Tuning the volume per atom of ScAlN2 (P-4m2) by biaxial strain in the (100) plane

We ask at which biaxial strain in the (100) plane the volume per atom of ScAlN2 (P-4m2) reaches 12.712 Å³, within 0.020 Å³, and answer with PBE calculations in CP2K 2026.2. Runs are available at -0.75, 0, +0.75 and +1.5 % and at no other setting.

Our first run uses 0 % and returns 12.588 Å³. The value so far is too low. Since stretching a crystal usually gives it more volume, the search moves to +0.75 %, which gives 12.716 Å³. This meets the target: at +0.75 %, the value is 12.716 Å³, after two runs in total. Interpolating between the runs, we expect exactly 12.712 Å³ at about +0.727 %.